Calculations with PBE in VASP search 11 crystals of four elements for a minimum direct gap of 1.08 eV, within 0.09 eV. One candidate is calculated at a time. The mean atomic mass of each candidate is already known. It is listed below.

```
candidate             mean atomic mass (u)
La2Zr3ZnO10 (I-4m2)                     49
LiHf2AlO6 (Pmm2)                        49
BaSn2PbO6 (Pmm2)                        68
K2Au2I3Br3 (Fmm2)                      109
LaAl2BO6 (R32)                          30
Mg6CdTe5Se2 (R3m)                       75
Li2WSnO6 (R3)                           41
SrLi4Te2Br2 (P4/mmm)                    59
ZrTiGeO6 (P3m1)                         34
TlBiSeO (C2/m)                         127
Zn2BeTeS2 (Imm2)                        55
```

For crystals of four elements, earlier results link a higher mean atomic mass with a smaller minimum direct gap in most cases. The choice of the next candidate followed this rule.

First, ZrTiGeO6 is tried. It gives a minimum direct gap of 1.65 eV.

This lies above the target. A higher mean atomic mass is needed. Zn2BeTeS2 has 55 u and gives 1.38 eV.

A straight line through the last two results puts the target at a mean atomic mass of about 78 u. Of the remaining candidates, Mg6CdTe5Se2 comes nearest, with 75 u. It gives 1.31 eV.

The value is too high. The search moves to a higher mean atomic mass. K2Au2I3Br3, with 109 u, gives 0.55 eV.

Of the values computed in four runs, the one for Mg6CdTe5Se2 (1.31 eV) came closest. By those results and the search rule, the wanted crystal should have a mean atomic mass between 75 u and 109 u. No untried candidate falls there, so the search ends without a result.